## Matching a target density within crystals that contain gallium

This brief looks among 11 crystals that contain gallium for one with a density of 4.47 g/cm³, with a tolerance of 0.20 g/cm³. Runs use PBEsol in GPAW, one candidate at a time. The mean atomic mass is already known for each candidate, as listed below.

```
candidate,mean atomic mass (u)
AlGa2In4As7 (C2),82
Sr2CaGa3Sn3H3 (R3),65
Ga2CdS4 (Cccm),54
Al3Ga3Cd2 (P-4m2),64
MnGaSe2I (P2/m),82
Ga2Cu2Se3S (I4/mmm),67
Al2GaIn3As6 (Pm),76
K3GaF6 (Fm-3m),30
GaPt2Bi (Pmmn),167
Al2GaInSb4 (P3m1),91
ZrTaNbGa9 (Cm),83
```

Within crystals that contain gallium, earlier results link a higher mean atomic mass to a higher density in most cases. I let this steer the search.

I start with ZrTaNbGa9, which gives 8.61 g/cm³. The result is above the target. Next is K3GaF6, whose mean atomic mass is lower at 30 u. It gives 3.00 g/cm³. A straight line through the last two results puts the target at a mean atomic mass of about 44 u. Of those left, Ga2CdS4 comes nearest (54 u), and it gives 4.38 g/cm³. This is the crystal I was looking for, so the search ends here.